The question here is at which biaxial strain in the (0001) plane the minimum direct gap of Si3Ge3N8 (R3) reaches 3.18 eV, within 0.02 eV. I answered it with PBE calculations in VASP. I could run the calculations only at the following settings: -3.6, -2.4, -1.2 and 0 %.

The starting point was 0 %, where the value came out as 2.91 eV. At the extreme setting used first, the result came out too low. This left settings on one side only, and the following run, at −2.4 %, gave 3.19 eV. With this value inside the tolerance, I ended the search, having made two runs. Interpolating between the runs, exactly 3.18 eV would be reached at about −2.31 %.